Search over biaxial strain in the (001) plane for the target density of K2TaNbO6 (P4mm)

The task is to determine the biaxial strain in the (001) plane that brings the density of K2TaNbO6 (P4mm) to 5.607 g/cm³ within 0.006 g/cm³. All runs use SevenNet-l3i5 in SevenNet. Only the settings -2, -1, 0, +1 and +2 % can be run.

Run 1 at 0 %: 5.561 g/cm³.

Stretching a crystal usually lowers its density. With the value too low, this points to -2 % as the next setting. Result: 5.610 g/cm³. The target of 5.607 g/cm³ is met within tolerance, and the search stops here.